# Screening crystals that contain nitrogen for one particular mean nearest-neighbour distance

Among 9 crystals that contain nitrogen, we look for a mean nearest-neighbour distance of 2.186 Å, within 0.008 Å. Calculations with HSE06 in the unnamed code handle one candidate at a time. We already know the mean atomic mass of all candidates. Here it is:

```
candidate  structure  mean atomic mass (u)
Nb3VCN3         P3m1                    48
Ta5V3N8         Amm2                    73
Zn3GaN4        P-43m                    40
AlGa3Bi3N       Pmm2                   110
TaV2N3           R32                    54
Ba3ZnN2O      P4/mmm                    74
WMoN2           Pmm2                    77
TaW2N3           R32                    98
Zr3NbN4        Pm-3m                    53
```

For crystals that contain nitrogen, the mean atomic mass and the mean nearest-neighbour distance tend to rise together. Earlier results show that a higher mean atomic mass mostly means a larger mean nearest-neighbour distance. The search follows that hint.

The first calculation is for Ta5V3N8. It yields 2.132 Å. The result is too low. The next pick is WMoN2, with a higher mean atomic mass of 77 u. It returns 2.151 Å. The result falls short. We turn to a crystal with a higher mean atomic mass: TaW2N3, at 98 u. Its result is 2.190 Å. That result is close enough to the target of 2.186 Å. The search ends with this crystal.